### Choosing the biaxial strain in the (0001) plane for a target maximum zone-centre phonon frequency without LO shift in CdSe (wurtzite)

For CdSe (wurtzite), we search for the biaxial strain in the (0001) plane that gives a maximum zone-centre phonon frequency without LO shift of 180.9 cm⁻¹, with a tolerance of 0.4 cm⁻¹. The calculations use r2SCAN in VASP 6.6.1. The available settings are -2.4, -1.2, 0, +1.2 and +2.4 %. Nothing in between can be computed.

Our starting point is 0 %, with a result of 184.9 cm⁻¹. That is too high. One run does not tell us which way to go, so we make a second run at +1.2 %, which gives 182.8 cm⁻¹. A straight line through the last two runs reaches the target at about +2.3 %. The nearest setting available is +2.4 %, which gives 181.1 cm⁻¹. That is close enough to 180.9 cm⁻¹, and the search ends after three runs.